The task is to find, among 16 indium-doped crystals, one with a substitution energy of 5.07 eV, give or take 0.20 eV. Each candidate is calculated in turn with PBE in the unnamed code. The distance to the site's neighbours of every candidate is known from previous calculations. Here they are.

```
candidate,crystal structure,defect,mean distance to neighbours (Å)
Na3ScCl6,P2_1/c,"In-doped, cell of 40 atoms",2.5554
ZnSnAs2,P-4m2,"In-doped, cell of 32 atoms",2.6682
Li3Ag3Sn2,Pmm2,"In-doped, cell of 32 atoms",2.9776
Ni2AuSn,P4/mmm,"In-doped, cell of 32 atoms",2.7994
WMoTe4,–,"In-doped, sheet, cell of 36 atoms",3.0724
Ga6Sb2AsP3,C2,"In-doped, cell of 36 atoms",2.6664
CdS,wurtzite,"In-doped, cell of 36 atoms",2.5585
TiMn2SnO6,R3,"In-doped, cell of 40 atoms",2.2016
Si4GeSnC4,Cm,"In-doped, cell of 30 atoms",2.2048
Ga2SbAs,P-4m2,"In-doped, cell of 32 atoms",2.7353
MgMnTe2,P-4m2,"In-doped, cell of 32 atoms",2.9684
SiC,P6_3mc,"In-doped, cell of 32 atoms",2.1322
HgS,wurtzite,"In-doped, cell of 36 atoms",2.5319
SrHg,CsCl type,"In-doped, cell of 32 atoms",3.5064
HfSiN2O,P2_1,"In-doped, cell of 30 atoms",2.0950
HfGe2Sn,R3m,"In-doped, cell of 28 atoms",2.7199
```

In earlier results for indium-doped crystals, those with a larger distance to the site's neighbours mostly had a lower substitution energy. This rule shapes which candidate comes next. The first candidate is In-doped ZnSnAs2. Its substitution energy comes out at 0.37 eV. The result is too low. The next pick is In-doped HfSiN2O, with a smaller distance to the site's neighbours of 2.0950 Å. It returns 5.45 eV. Drawing a straight line through the last two results suggests a distance to the site's neighbours of about 2.1379 Å. Next is In-doped SiC, which comes nearest with 2.1322 Å. It returns 4.43 eV. What the search needed was a crystal with a distance to the site's neighbours between 2.0950 Å and 2.1322 Å. Both the results so far and the rule guiding the search point to that range. Among the candidates not yet tried, none lies inside it. In-doped HfSiN2O came nearest, with 5.45 eV.